The task is to find the pressure that gives YIr2Si2 (I4/mmm) a volume per atom of 15.396 Å³ within 0.030 Å³. Each run is an LDA calculation in the unnamed plane-wave code. We can run the calculations at 0, 3, 6 and 9 GPa and at no other setting.

A first calculation at 0 GPa returns 15.848 Å³. So far the value is too high. The next setting follows from the fact that pressure lowers the volume per atom, which points to 6 GPa. Its result is 15.406 Å³. This is close enough to 15.396 Å³, and the search ends after two runs.